Finding the pressure that gives AgSn2 (P6/mmm) a chosen lattice parameter a

Here the pressure serves as the setting to be tuned. The goal is a lattice parameter a of 5.1865 Å for AgSn2 (P6/mmm), within 0.0080 Å, as calculated with PBE in ABINIT 10.8.3. Each calculation must use one of the settings 0, 2, 4 and 6 GPa. Settings outside this list are not available.

The first run, at 0 GPa, gives 5.3032 Å.
The last result was too high. The correction follows from the fact that pressure usually shortens the lattice parameters. The next run was made at 4 GPa. This gave 5.1877 Å.
This result lies within the tolerance, so the search ends here.